## Screening of films that contain titanium by ionisation energy

An ionisation energy of 9.0 eV, within 0.2 eV, was sought among 10 films that contain titanium by calculating one candidate at a time with r2SCAN in VASP.

Values of the band gap, obtained in earlier calculations, are available for all candidates and are listed below.

\begin{tabular}{lrrr}
\hline
candidate & crystal structure & film & band gap (eV) \\
\hline
Li2TiO3(010) & C2/c & 8.6 Å & 2.6 \\
Li2TiF6(001) & P4\_2/mnm & 4.5 Å & 5.3 \\
ZrTiO4(100) & Pmma & 9.7 Å & 2.6 \\
TiCoSb(110) & half-Heusler & 8.3 Å & 0.3 \\
TiWO4(100) & Pmn2\_1 & 5.7 Å & 0.4 \\
TiGeO4(100) & P-42\_1m & 9.1 Å & 2.5 \\
HfTiO4(100) & Pmma & 7.8 Å & 2.8 \\
MgTiO3(001) & C2/m & 12.7 Å & 3.4 \\
TiRuTe(110) & half-Heusler & 8.6 Å & 0.4 \\
TiTaAl2C4(010) & C2/m & 6.2 Å & 0.2 \\
\hline
\end{tabular}

Earlier results for films that contain titanium show that those with a larger band gap mostly have a higher ionisation energy. This relation was used to guide the choice of candidates.

First, ZrTiO4(100) was calculated, yielding an ionisation energy of 6.7 eV. As the value fell short of the target, Li2TiF6(001), whose band gap is larger at 5.3 eV, was calculated next and gave 8.9 eV. With this, the sought crystal was found after two runs in total.